Among 16 crystals of four elements, the one with an effective hole mass of 2.3 mₑ, within 0.1 mₑ, is sought. The effective hole mass is calculated for one candidate at a time with mBJ in VASP. Prior to these calculations, all structures had been relaxed with PBEsol.

The band gap of each candidate, known from earlier calculations, is listed in the following table.

```
candidate   structure  band gap (eV)
HfSnPb2O6        I4/m           3.42
MgGeSeS           R3m           1.33
Zn3TeSeS         P3m1           1.69
MgZn2CdO4        P3m1           1.84
Sc2AlInN4       I-4m2           2.24
Mg8Te3Se4S       R-3m           1.42
YSc3InN5           Cm           1.67
Ag2H2SeO           Pm           1.01
AlGaInP3         P3m1           2.00
Cd3Hg3SeS5         Cm           1.19
LuYTa2O8           P2           5.28
Mg3ZnSe2S2       P3m1           3.55
NaSn2BiO6          R3           2.90
ZrHfPb2O6        I4/m           3.19
NaTi2BiO6        P4mm           3.16
AlGaB2As4       P-42m           1.25
```

Earlier results for crystals of four elements show that those with a larger band gap mostly have a larger effective hole mass. This was used to guide the choice of candidates. The first candidate is NaSn2BiO6, for which an effective hole mass of 2.0 mₑ is obtained. As the value falls short of the target, a candidate with a larger band gap is chosen, namely Mg3ZnSe2S2 (3.55 eV), which yields 0.8 mₑ. For Mg3ZnSe2S2, the deviation from the target increased rather than decreased, indicating that the band gap does not fully account for the result. The search proceeds nonetheless. A crystal with a larger band gap is required because the result lies below the target. LuYTa2O8, with a band gap of 5.28 eV, is calculated next and gives 2.3 mₑ. This crystal is thus the one sought, and no further candidates were calculated. In total, three runs were made.